Density of CoNiPd2Ge4 (Pm) as a function of biaxial strain in the (001) plane

This search uses PBEsol in VASP to find out at which biaxial strain in the (001) plane the density of CoNiPd2Ge4 (Pm) comes to 9.095 g/cm³, within 0.006 g/cm³. For this, the options are -1.5, -1, -0.5 and 0 %, with nothing outside that list.

We start at 0 %, which gives 8.976 g/cm³.

So far the result is too low, and stretching a crystal usually lowers its density. That points to -0.5 %, and the run there gives 9.016 g/cm³.

Using a straight line through the two latest runs, the estimate is about -1.49 %. The nearest setting available is -1.5 %. Result: 9.096 g/cm³.

That is within tolerance of the target, so the search stops here after three runs.